For ZrTi3Si4 (Pm), which biaxial strain in the (001) plane brings the strain normal to the plane to 0.866 %, give or take 0.080 %? We find out by running r2SCAN in VASP. In this set of calculations, runs are possible at -1, -0.5, +0.5 and +1 % and nowhere in between.

At +1 %, the first result is -0.810 %. We are too low at the moment. Recall that a crystal that is stretched in a plane usually gets thinner across it. Following that, we try -0.5 % next, which gives 0.430 %. A linear estimate from the last two points puts the target near -1.03 %, so we run at -1 %, the closest setting, and get 0.870 %. That meets the target, so we stop after three runs.